Which of 9 crystals that contain tungsten has a density of 10.2 g/cm³, within a tolerance of 0.5 g/cm³? To answer this, the density is computed for each candidate in turn with PBE in VASP 6.6.1.

The following table lists the candidates together with their mean atomic mass, which is already known.

```
candidate   structure  mean atomic mass (u)
W5B             F-43m                 155.0
WPb3         P6_3/mmc                 201.4
Al3W       Cu3Au type                  66.2
In2WSe3        P6/mmm                 108.4
LiW6S           Fm-3m                 142.8
NbW2           P6/mmm                 153.5
Al3WB2         P4/mmm                  47.7
Al6W             Amm2                  49.4
WCl4F2            P-1                  51.9
```

Prior results for crystals that contain tungsten suggest that the density is mostly higher where the mean atomic mass is higher, and the search makes use of this relation.

The first candidate is WCl4F2, and its density comes out at 3.0 g/cm³.

This result is too low, so a crystal with a higher mean atomic mass is taken next: LiW6S, whose mean atomic mass is 142.8 u. It gives 15.3 g/cm³.

A straight line through the last two results places the target at a mean atomic mass of about 105.1 u. Among the remaining candidates, In2WSe3 comes nearest, with 108.4 u, and gives 6.7 g/cm³.

Taken together with the guiding rule, the results place the mean atomic mass of the desired crystal between 108.4 u and 142.8 u, in keeping with the target of 10.2 g/cm³. No candidate yet to be examined has a mean atomic mass in this range, and the search therefore concluded without a result. Of the crystals computed, In2WSe3 came closest, with 6.7 g/cm³.